### Finding the strain along [001] under uniaxial stress at which CuAu (P4/mmm) reaches a target product of resistivity and mean free path

We search for the strain along [001] under uniaxial stress at which the product of resistivity and mean free path of CuAu (P4/mmm) equals 8.19 ×10⁻¹⁶ Ω m² within 0.07 ×10⁻¹⁶ Ω m², using PBEsol in VASP. Runs can only be done at -3, -1.5, 0, +1.5 and +3 %. Nothing in between is available.

The search begins at 0 %, with a result of 8.44 ×10⁻¹⁶ Ω m². The value is above the target. To find the direction, a second run is made at +3 %, giving 9.37 ×10⁻¹⁶ Ω m².

From a linear estimate through the last two points, the target lies near -0.8 %. The closest available setting, -1.5 %, yields 8.19 ×10⁻¹⁶ Ω m². This lies within the tolerance, and the search ends.